### Selecting one of the crystals that contain aluminium by its shear modulus

Which of 10 crystals that contain aluminium has a shear modulus of 37.6 GPa, within 3.0 GPa? The shear modulus is calculated for one candidate at a time, with CHGNet 0.3.0 in the chgnet package. The table lists the candidates with their volume per atom. The values come from earlier calculations.

| candidate | structure | volume per atom (Å³) |
|---|---|---|
| Al2CuO4 | spinel | 9.68 |
| La2ScAlO6 | P4/mmm | 12.28 |
| NaLaTaAlO6 | F-43m | 11.77 |
| AlN | wurtzite | 10.62 |
| Al2BAs3 | P3m1 | 19.85 |
| Al2O3 | R-3c | 8.77 |
| SrCaAl2O6 | P4/mmm | 10.90 |
| AlIn3N4 | R3m | 14.66 |
| Al3WMo2O12 | C2/m | 10.54 |
| AlAs | wurtzite | 23.55 |

Among crystals that contain aluminium, a larger volume per atom mostly goes with a lower shear modulus, according to earlier results. The search made use of this.

The first candidate is Al2O3. Its shear modulus is 115.7 GPa. This is too high. A crystal with a larger volume per atom is next. This is Al2BAs3, with a volume per atom of 19.85 Å³. It gives 12.2 GPa. The value is too low. The search moves to a smaller volume per atom. AlIn3N4, with 14.66 Å³, gives 22.5 GPa. The result is below the target. So the next candidate has a smaller volume per atom: La2ScAlO6, at 12.28 Å³. It gives 74.4 GPa. Of the values computed in four runs, the one for AlIn3N4 (22.5 GPa) came closest. By those results and the search rule, the wanted crystal should have a volume per atom between 12.28 Å³ and 14.66 Å³. No untried candidate falls there, so the search ends without a result.